Which of 9 crystals that contain tantalum has a formation energy of -0.331 eV/atom, within 0.050 eV/atom? The formation energy is calculated for one candidate at a time with r2SCAN in the unnamed plane-wave code.

We already know the mean atomic mass of each candidate. These values are listed here.

```
candidate          mean atomic mass (u)
Hf2Ta3N5 (Amm2)                      97
TiTaC2 (P4/mmm)                      63
Ta5Ge3 (P6_3/mcm)                   140
TiTaMo (P3m1)                       108
Ti2TaW5 (I4/mmm)                    149
TaNb3P3N (Pm)                        71
Ta6AlSiC4 (P-6m2)                    99
Ta3Ru2W (P4/mmm)                    155
TaBiP4O10 (Pc)                       42
```

The choice is guided by earlier results for crystals that contain tantalum. In these, the crystals with a higher mean atomic mass mostly also have a higher formation energy.

1. We start with TaBiP4O10, which gives -1.798 eV/atom.
2. Too low. Following the rule of thumb, we pick Ta5Ge3, with a higher mean atomic mass of 140 u. The result is -0.312 eV/atom.

This result is within the tolerance, so this is the crystal being sought.